The volume per atom of crystals of space group R-3m and the search for a wanted value

We seek, among 11 crystals of space group R-3m, a crystal with a volume per atom of 11.132 Å³ to within 0.400 Å³. Each candidate is calculated in turn with MACE-MPA-0, using MACE 0.3.16. What is known in advance is the mean atomic mass of each candidate, set out below.

| candidate | mean atomic mass (u) |
|---|---|
| ZnSiN2 | 30 |
| Zr2HfSiO8 | 43 |
| Ta3Al | 142 |
| Zn4CdNiAu2 | 103 |
| Ga3InCd2O8 | 48 |
| InCuO2 | 53 |
| MnCdS2 | 58 |
| LaNd3Zr4O14 | 53 |
| Mg4Zn3O7 | 29 |
| GaAl3N4 | 26 |
| Ca2IN | 55 |

Among crystals of space group R-3m, a higher mean atomic mass has mostly gone together with a larger volume per atom in earlier results. The search makes use of this tendency.

The search starts with GaAl3N4, and the result is 8.678 Å³.

Since the result falls short of the target, we turn to a higher mean atomic mass and take Zr2HfSiO8, with 43 u, which gives 10.425 Å³.

A straight line through the last two results puts the target at a mean atomic mass of about 50 u. Of the candidates left, Ga3InCd2O8 comes nearest, with 48 u, and it gives 12.478 Å³.

With the value of 10.425 Å³ for Zr2HfSiO8 as the nearest result, the search has reached its end. What has been computed so far, read together with the rule that shaped the search, requires a mean atomic mass between 43 u and 48 u. Among the candidates still untried, none has a mean atomic mass in that range.